# Finding the share of Al replaced by Ga that gives RbAlO2 (Fd-3m) a chosen mean nearest-neighbour distance

This search asks which share of Al replaced by Ga gives RbAlO2 (Fd-3m) a mean nearest-neighbour distance of 2.1958 Å, with a tolerance of 0.0040 Å. The answer comes from a series of calculations with SevenNet-0+D3(BJ) in SevenNet. Only 0, 25, 50, 75 and 100 % are available as settings for the runs, and any answer must be chosen from among them.

At 25 %, the starting point of the search, the result is 2.1478 Å.
The value is below the target. Since one run does not show the direction, we try 50 % next and get 2.1686 Å.
A straight line through the last two runs reaches the target at about 83 %. The nearest setting available is 75 %, and it gives 2.1931 Å.
That result is close enough to the target, 2.1958 Å, and the search ends after three runs.

It helps to see the runs side by side, so the table that follows collects them in the order we ran them.

\begin{tabular}{lr}
\hline
share replaced (\%) & mean nearest-neighbour distance (Å) \\
\hline
25 & 2.1478 \\
50 & 2.1686 \\
75 & 2.1931 \\
\hline
\end{tabular}